Finding a crystal with a target maximum zone-centre phonon frequency without LO shift among crystals with the cubic Laves structure

The aim is to find, among 10 crystals with the cubic Laves structure, a crystal whose maximum zone-centre phonon frequency without LO shift is 308 cm⁻¹ to within 6 cm⁻¹. The maximum zone-centre phonon frequency without LO shift was computed with PET-OMat-S in UPET, one candidate at a time.

The table below gives the mean nearest-neighbour distance for each candidate, as obtained in earlier calculations.

| candidate | mean nearest-neighbour distance (Å) |
|---|---|
| NaBi2 | 3.516 |
| YNi2 | 2.678 |
| MgCu2 | 2.623 |
| HfNi2 | 2.581 |
| YFe2 | 2.708 |
| ZrW2 | 2.865 |
| HfV2 | 2.733 |
| HfMo2 | 2.829 |
| ZrV2 | 2.747 |
| CaGa2 | 2.988 |

For crystals with the cubic Laves structure, earlier results indicate that the maximum zone-centre phonon frequency without LO shift is mostly lower where the mean nearest-neighbour distance is larger. The choice of candidates follows this trend.

A first calculation for NaBi2 gives 82 cm⁻¹. Too low a value calls for a smaller mean nearest-neighbour distance. The next candidate is HfV2, at 2.733 Å, and it gives 255 cm⁻¹. This is too low, so the next candidate should have a smaller mean nearest-neighbour distance. We chose HfNi2, with a mean nearest-neighbour distance of 2.581 Å, which gives 346 cm⁻¹. From the last two results, a straight line suggests a mean nearest-neighbour distance of about 2.644 Å. The nearest candidate still available is MgCu2, with 2.623 Å, and its result is 305 cm⁻¹. MgCu2 meets the target with 305 cm⁻¹, after four runs.